**Crystals of space group P-4m2: selection by maximum zone-centre phonon frequency without LO shift**

The aim was to find which of 14 crystals of space group P-4m2 had a maximum zone-centre phonon frequency without LO shift of 461.4 cm⁻¹, within 20.0 cm⁻¹. The maximum zone-centre phonon frequency without LO shift was calculated with MACE-MPA-0 in MACE 0.3.16 for one candidate at a time. For all candidates, the mean atomic mass was available beforehand. The values are listed below.

\begin{tabular}{lr}
\hline
candidate & mean atomic mass (u) \\
\hline
ZrSO & 46.4 \\
La2CuAgSb4 & 117.0 \\
Nb2Co3Ir3 & 117.4 \\
Al3CuP2Te2 & 57.7 \\
Al3BP2N2 & 22.7 \\
Mn2Ni3Au3 & 109.6 \\
Pt2IN & 132.8 \\
Fe3Co2Pd7 & 85.9 \\
Zn2SeS & 60.4 \\
GaIn3Pt2 & 134.1 \\
GePb2C & 124.8 \\
RbTiCuN2 & 45.0 \\
Al3CuP2S2 & 33.8 \\
ZrHfTa2O8 & 63.3 \\
\hline
\end{tabular}

For crystals of space group P-4m2, previous results indicated that the mean atomic mass and the maximum zone-centre phonon frequency without LO shift mostly moved in opposite directions, those with a higher mean atomic mass having a lower maximum zone-centre phonon frequency without LO shift. This informed the selection. The search began with Al3CuP2Te2, which gave a maximum zone-centre phonon frequency without LO shift of 378.0 cm⁻¹. As the value fell short of the target, the next candidate was Al3CuP2S2, whose mean atomic mass was lower at 33.8 u. The result was 445.8 cm⁻¹. The crystal was therefore the one sought, and the search concluded.